We sought the biaxial strain in the (10-10) plane at which the mean nearest-neighbour distance of LiMnS2 (R-3m) reached 2.492 Å to within 0.004 Å, using PET-OMat-S calculations in UPET. The search was limited to the settings for which runs were possible, namely -2.25, -1.5, -0.75 and 0 %.

The first run, at -2.25 %, gave 2.414 Å. -0.75 % came next and gave 2.468 Å. It was chosen because the value had been too low and stretching a crystal usually moves its atoms apart. From a straight line through the last two points, the target lay at about -0.08 %. The run at 0 %, the nearest setting, gave 2.491 Å. It was within the tolerance, so the search stopped there.

The following table records each run in the sequence in which it was performed.

```
strain (%)	mean nearest-neighbour distance (Å)
-2.25	2.414
-0.75	2.468
0	2.491
```